Calculations with PBE in the unnamed code are used to find the biaxial strain in the (0001) plane at which the Fermi velocity of Ag (hcp) comes to 13.20 ×10⁵ m/s, within 0.02 ×10⁵ m/s. The available runs cover -1.5, -0.75, 0, +0.75 and +1.5 % and nothing in between.

The first run, at −0.75 %, gives 13.31 ×10⁵ m/s. The value is above the target. One point gives no direction, so we try −1.5 % next and get 13.43 ×10⁵ m/s.

Drawing a straight line through the last two points puts the target near −0.06 %. The closest setting we can use is 0 %, and it yields 13.21 ×10⁵ m/s. This lies close enough to the target to end the search.